**Which of the crystals that contain caesium has the wanted band gap?**

Out of 10 crystals that contain caesium, we wanted the one whose band gap is 3.36 eV, give or take 0.10 eV. Each candidate was calculated in turn with HSEsol, using VASP. The crystal structures themselves had been relaxed beforehand with a different method, PBEsol.

Before starting, we already had the mean atomic mass for all candidates, given in the following table.

```
candidate,structure,mean atomic mass (u)
CsNa2CuS2,P4mm,51.1
CsTlF2,P4/mmm,93.8
Cs2PdI6,Fm-3m,126.0
Cs4SnTeS3,R3m,97.1
Cs2NiF6,Fm-3m,48.7
CsCu2Br3,Cmcm,83.3
CsNaPb2Br6,P4/mmm,105.0
Cs4NiPdSb4,C2/m,118.4
CsHfBr3,P6_3/mmc,110.2
Cs2ScAgCl6,P4/mmm,63.1
```

The choice is guided by earlier results for crystals that contain caesium: in those, a higher mean atomic mass mostly came with a smaller band gap.

1. The first candidate is Cs4NiPdSb4, and its band gap comes out at 1.18 eV.
2. The value is too low. Going to a lower mean atomic mass leads to CsCu2Br3 at 83.3 u, which gives 3.35 eV.

This is close enough to the target of 3.36 eV, so the search ends here, after two runs.